Finding the pressure at which TiCrP (P-62m) reaches a target lattice parameter a

At what pressure does TiCrP (P-62m) reach a lattice parameter a of 6.270 Å, within 0.007 Å? Calculations with r2SCAN in VASP 6.6.1 can answer that, as follows. Only the following settings can be run: 0, 5, 10, 15 and 20 GPa.

The first run, at 0 GPa, gives 6.380 Å.

So far the result is too high, and because pressure usually shortens the lattice parameters, the search moves to 5 GPa. That run gives 6.338 Å.

From a straight line through the two most recent results, the target should be at about 13.1 GPa. The run at 15 GPa, as close as possible to that, gives 6.266 Å.

That is within the tolerance, so 15 GPa is the answer, with a value of 6.266 Å. The search took three runs.